Target: shortest interatomic distance of C (diamond) equal to 1.555 Å, tolerance 0.001 Å. Variable: uniaxial strain along z. Method: r2SCAN. Program: the unnamed code. Runs are available only at the following settings: 0, +1, +1.5 and +2.5 %.

Run 1, at 0 %: 1.542 Å. As stretching a crystal usually moves its atoms apart, a value that is too low indicates on which side to continue. The next run uses +1 % and yields 1.547 Å.

Assuming a linear dependence between the last two runs gives +2.60 %. The closest setting available, +2.5 %, yields 1.555 Å. This meets the target within the tolerance, which concludes the search.